Here we search for the pressure that gives NbMoN2 (R-3m) a Fermi velocity of 5.579 ×10⁵ m/s, with a tolerance of 0.010 ×10⁵ m/s, by running PBEsol calculations in VASP. Runs are available at 0, 3, 6, 9 and 12 GPa and at no other settings.

The first run, at 0 GPa, gives 5.522 ×10⁵ m/s. The value from the first run, made at the end of the range, is too low. The remaining settings all lie on one side, so 3 GPa comes next. It yields 5.586 ×10⁵ m/s. That is within the tolerance, and no further runs are needed.